To find the pressure that brings the Fermi velocity of AlRh (CsCl type) to 5.890 ×10⁵ m/s (within 0.010 ×10⁵ m/s), I ran a series of PBEsol calculations with VASP. The choice is limited to 0, 2.5, 5 and 7.5 GPa, so any answer has to be one of those.

At 7.5 GPa the result is 5.986 ×10⁵ m/s.

Too high on the first try, and that try was already at one end of the range. So the remaining candidates all lie on one side, and the next run uses 2.5 GPa, giving 5.797 ×10⁵ m/s.

From the last two results, a straight line hits the target at roughly 5.0 GPa. The nearest setting, 5 GPa, gives 5.893 ×10⁵ m/s.

That is within the tolerance, so the search stops here.